Tuning the density of TaVN2 (P-6) by pressure

The search concerns TaVN2 (P-6) and asks which pressure brings its density to 10.773 g/cm³, within 0.010 g/cm³. The answer is obtained from PET-OMAD-S calculations in UPET 0.3.1. Calculations are available only at 0, 1.5, 3, 4.5 and 6 GPa.

Initially, a run is made at 4.5 GPa. It returns 10.715 g/cm³. So far the result is too low. It is known that pressure raises the density. The search therefore moves to 6 GPa, and the result there is 10.768 g/cm³. With this result inside the tolerance, the search is complete after two runs.